The aim is to find the biaxial strain in the (001) plane at which CaMgAsI (Pmm2) has a volume per atom of 36.30 Å³, within 0.02 Å³. Each run is a PBE+D3(BJ) calculation in SIESTA 5.4.2. The search is limited to the settings 0, +1, +2 and +3 %, since runs are possible there and nowhere else.

At 0 %, the first value is 35.95 Å³. The current result is too low, and stretching a crystal usually gives it more volume. The search therefore continues with +2 %, which gives 36.30 Å³. That lies within the tolerance around the target of 36.30 Å³. The search stops here.